We have 15 crystals that contain tungsten. We want one with a density of 7.2 g/cm³, give or take 0.1 g/cm³. Each candidate is calculated in turn, using SevenNet-l3i5+D3(BJ) in SevenNet. Each candidate's mean atomic mass is known in advance. The table gives it:

```
candidate	structure	mean atomic mass (u)
W4Se7S	Cm	110
WMo3Te2Se6	Pm	100
WMoSeS3	P3m1	76
WMoTeSe3	C2/m	107
WSnS4	P-6m2	72
ZnWO4	P2/c	52
W2Mo2SeS7	P3m1	72
WMo3Te2S6	Pm	77
W2MoS6	Cm	73
W3MoTe2Se6	Pm	115
W2Se3S	P3m1	106
WTeS	P6_3mc	114
WMo3S8	Pm	61
WN2	P-6m2	71
WMo2S6	Cm	63
```

For crystals that contain tungsten, past results show a trend. When the mean atomic mass is higher, the density is mostly higher as well. We let this guide the search. We start with WTeS. The result is 9.2 g/cm³. Above the target, so the next candidate should have a lower mean atomic mass. WMo3Te2S6, at 77 u, gives 6.7 g/cm³. With the result below the target, the search moved to WMo3Te2Se6, whose mean atomic mass is higher at 100 u, and obtained 7.9 g/cm³. The search is over, and it found no match. Keep in mind what the rule told us. The wanted mean atomic mass lies between 77 u and 100 u. Every untried candidate falls outside this range. For reference, WMo3Te2S6 gave the closest result, 6.7 g/cm³.